Target: a minimum direct gap of 0.908 eV for Ge (P6_3/mmc), within 0.050 eV. Variable: thickness of a hydrogen-capped film with (10-10) faces. Method: PBEsol in Quantum ESPRESSO 7.5. Runs are available only at 3.5, 6.9, 10.4 and 13.9 Å.

First run, at 10.4 Å: 0.650 eV. The result falls short of the target, but one point does not fix the direction. Second run at 13.9 Å: 0.480 eV. The last change took the value away from the target. At 6.9 Å, on the other side, the result is 0.938 eV. The result lies within tolerance. Total: three runs.